We run UPET with PET-OMat-S on MnCoNi6 (P4/mmm) and change the strain along [110] under uniaxial stress until the volume per atom lands on 10.92 Å³, within 0.01 Å³. The settings we can actually compute are -3, -2, -1 and 0 %, and that is the full list.

Running first at 0 %, we get 11.07 Å³. Right now we are too high. Here the physics helps: stretching a crystal usually gives it more volume. That points us to −1 %, which gives 11.02 Å³.

The linear estimate from the last two runs puts the target at about −3.0 %. So we go to −3 %, the nearest setting we have, which gives 10.91 Å³. We now hit 10.92 Å³ within the tolerance, which finishes the search after three runs.